## Search over thickness of a film with (100) faces for a target ionisation energy of TeSe5 (C2)

To find the thickness of a film with (100) faces giving TeSe5 (C2) an ionisation energy of 5.638 eV (tolerance 0.004 eV), a series of rev-vdW-DF2 calculations was run in VASP. Structures were taken from a prior relaxation with PBEsol. Settings other than 5.3, 10.5, 15.8 and 21.1 Å cannot be run.

At 5.3 Å, the calculated value is 5.953 eV. Starting from an end setting gave a result that is too high. The search therefore proceeds in the one direction left open, to 15.8 Å, where the result is 5.649 eV. The change was in the right direction but too small. A run further on, at 21.1 Å, yields 5.640 eV. The deviation from the target is within the tolerance, which ends the search.

The following table lists all runs in chronological order.

```
thickness (Å)  ionisation energy (eV)
5.3                             5.953
15.8                            5.649
21.1                            5.640
```